# Adjusting biaxial strain in the (001) plane to reach a chosen in-plane stress in SiO2 (Ima2)

Calculations with PET-MAD-S 1.6 in UPET 0.3.1 were used to find the biaxial strain in the (001) plane that brought the in-plane stress of SiO2 (Ima2) to -0.85 GPa, within 0.20 GPa. The runs were limited to -1.6, -0.8, +0.8 and +1.6 %. No other settings were possible.

A first calculation at -1.6 % gave -1.82 GPa. Result too low. Because more stretching needs more tensile stress, the search moved to +0.8 %, which returned 1.09 GPa.

A linear estimate placed the target at about -0.80 %. The run was made at -0.8 % instead, as the nearest possible setting, and gave -0.93 GPa. The result lay within the tolerance, so the search stopped there.

The table below records every run, in the order in which it was carried out.

```
strain (%)  in-plane stress (GPa)
-1.6                        -1.82
0.8                          1.09
-0.8                        -0.93
```